Here we search for the share of P replaced by As that brings the band gap of GaPO4 (P3_121) to 6.5 eV within 0.1 eV, using PBE0@PBE in GPAW. Before these calculations, the structures had been relaxed with PBEsol, which is not the method used for the values here. We can only run the calculation at the following settings: 0, 33.3, 66.7 and 100 %.

At 66.7 %, the starting point, the result is 6.1 eV. The value is below the target, but one run does not show the direction. So we try 0 %, which gives 7.4 eV. A linear estimate from the last two runs puts the target near 46 %. We run at 33.3 %, the closest available setting, and get 6.5 eV. This is close enough to 6.5 eV, so the search is complete after three runs.